The aim is to identify, among 10 crystals that contain barium, one with a shear modulus of 33.6 GPa (within 3.0 GPa), calculating candidates one after another with MACE-MPA-0+D3(BJ) in MACE.

From earlier calculations, the formation energy is already known for every candidate. These values are collected below.

```
candidate      structure  formation energy (eV/atom)
BaSrZr2O6           Cmcm                      −3.467
Ba3Lu2O6          I4/mmm                      −3.263
BaHf2PbO6           Pmm2                      −3.204
CsBaBr2Cl         P4/mmm                      −2.321
Ba2TiPbO6           Amm2                      −2.603
BaSrZr2O6          Fm-3m                      −3.448
BaNa2MgN2O8          P-3                      −1.420
BaBrClO6              Cc                      −1.049
Ba2SrSi6N2O12         P3                      −2.905
Ba2ZrPdO6          Fm-3m                      −2.531
```

For crystals that contain barium, earlier results indicate that the shear modulus is mostly lower where the formation energy is higher. This relation was used to choose candidates.

For Ba2ZrPdO6, the first candidate, the result is 71.9 GPa.

The value lies above the target. The search therefore moves to BaNa2MgN2O8, whose formation energy of −1.420 eV/atom is higher, and obtains 35.2 GPa.

This matches 33.6 GPa within the tolerance, and the search ends with this crystal.